Among 11 crystals with the zinc-blende structure, the search looks for one with a cohesive energy of 3.896 eV/atom, within 0.100 eV/atom. Each candidate is calculated separately with AFQMC in the unnamed code. Each candidate's mean atomic mass is available in advance and appears in the table below.

```
candidate  mean atomic mass (u)
ZnSe                      72.18
BP                        20.89
InP                       72.90
MgSe                      51.64
AlAs                      50.95
PbTe                     167.40
MgS                       28.18
BeTe                      68.31
CdS                       72.23
MgO                       20.15
GeC                       42.32
```

Among crystals with the zinc-blende structure, a higher mean atomic mass mostly goes with a lower cohesive energy, according to earlier results. This guides the choice of candidates.

Calculation of MgSe comes first and gives 3.585 eV/atom.

Since the value is below the target, a crystal with a lower mean atomic mass is chosen next. This is GeC, at 42.32 u, and it gives 5.463 eV/atom.

The last two results define a straight line that meets the target at a mean atomic mass of about 50.10 u. The nearest remaining candidate, AlAs at 50.95 u, yields 3.884 eV/atom.

That is within the tolerance, which ends the search with this crystal.